## Search among crystals of space group R-3m for a given volume per atom

Among 11 crystals of space group R-3m, one with a volume per atom of 7.490 Å³, within 1.000 Å³, is to be found. Candidates are calculated one at a time with r2SCAN in the unnamed code.

Each candidate's mean atomic mass is known from the start. The values are as follows.

```
candidate  mean atomic mass (u)
Al4C3                     20.57
GdSiO                     67.11
Pt                       195.08
B                         10.81
ZrTiN2                    41.78
Pt4B                     158.23
CoAg                      83.40
ZnBe6Ni                   22.27
Zr3HfO8                   48.35
KLuTe2                   117.32
BaPb3                    189.73
```

The choice was guided by earlier results for crystals of space group R-3m: where the mean atomic mass is higher, the volume per atom is mostly larger as well.

For Pt, taken first, the volume per atom is 15.366 Å³. Since the last value exceeds the target, a candidate with a lower mean atomic mass is chosen. Pt4B (158.23 u) gives 14.125 Å³. To bring the result down, KLuTe2 is calculated next, with a lower mean atomic mass of 117.32 u. It gives 34.447 Å³. Against the rule of thumb, KLuTe2 moved the result away from the target. Clearly the mean atomic mass is not the only factor, and the search goes on. To bring the result down, Al4C3 is calculated next, with a lower mean atomic mass of 20.57 u. It gives 11.457 Å³. The value lies above the target. A lower mean atomic mass is therefore sought, and B, at 10.81 u, gives 7.224 Å³. The crystal sought has been found.